**The pressure at which Co2NiRuSi8 (P4/mmm) reaches a given lattice parameter a**

The question here is what pressure brings the lattice parameter a of Co2NiRuSi8 (P4/mmm) to 5.306 Å, within 0.004 Å. Runs with SevenNet-l3i5 in SevenNet 0.13.0 are used to find it. Within this data set, results can only be looked up at 0, 2, 4, 6 and 8 GPa.

At 6 GPa, the first calculation gives 5.246 Å. The current value is too low, and pressure usually shortens the lattice parameters. The search therefore moves to 2 GPa, which gives 5.287 Å. Following a straight line through the two most recent runs, the target would be met at roughly 0.1 GPa. At 0 GPa, the nearest setting, the result is 5.309 Å. This meets the target of 5.306 Å within the tolerance. The search took three runs in total.